The question here is at which share of O replaced by N the lattice parameter a of SiO2 (C2) reaches 6.8696 Å, within 0.0020 Å. We answer it with PBEsol calculations in Quantum ESPRESSO. The available settings are limited to 0, 4.17, 6.25 and 12.5 %.

The first calculation is done at 12.5 %. It comes out at 6.8966 Å. The value from the first run, made at one end of the range of settings, is too high. The remaining candidates all lie on one side of it. Taking 4.17 % next, we get 6.8693 Å. The result falls within the tolerance, so the search is finished after two runs. To hit 6.8696 Å exactly, interpolation between the runs suggests a setting of about 4.26 %.